**Finding a crystal with a wanted band gap among crystals that contain lead**

This search goes through 10 crystals that contain lead looking for a band gap of 1.10 eV within 0.10 eV. The band gap of each candidate comes from a separate WC calculation in GPAW. The structures used here were relaxed beforehand with r2SCAN.

We already have the mean atomic mass of all candidates. Here it is:

| candidate | mean atomic mass (u) |
|---|---|
| BaZr2PbO6 (Pmm2) | 62.30 |
| Hf2SiPbO8 (Pm) | 60.02 |
| Cd2Pb2Te3Se (P3m1) | 137.62 |
| HgPbTe2 (R-3m) | 165.75 |
| ZrSnPb2Se6 (Cm) | 109.82 |
| RhPb (P6/mmm) | 155.06 |
| Hg2Pb3S5 (C2/m) | 118.31 |
| PbSe (rock salt) | 143.09 |
| Ba2SnPbO6 (Fm-3m) | 69.66 |
| CaZrHfPbO6 (F-43m) | 61.30 |

In earlier results for crystals that contain lead, the band gap was mostly smaller where the mean atomic mass was higher. We use that to pick the next candidate. Our first calculation is for BaZr2PbO6, with a result of 3.30 eV. The result is above the target. Next is Cd2Pb2Te3Se, whose mean atomic mass is higher at 137.62 u, and it comes out at 1.11 eV. The result lies within the tolerance, which makes this crystal the answer.